We look for the biaxial strain in the (001) plane that brings the density of Mg3ZnO4 (Cmmm) to 4.30 g/cm³, to within 0.01 g/cm³, calculating with MACE-MPA-0 in MACE 0.3.16. Calculations were possible only at -3, -2, -1 and 0 %.

The search begins at −3 %, with a result of 4.49 g/cm³. The value so far is too high. Since stretching a crystal usually lowers its density, the next setting should lie on the side that corrects this, so we try −1 %, which gives 4.37 g/cm³. Drawing a straight line through the last two results, we expect the target at about +0.2 %. The nearest setting we can use is 0 %. It gives 4.30 g/cm³. The result is within the tolerance, so the search is complete after three runs in total.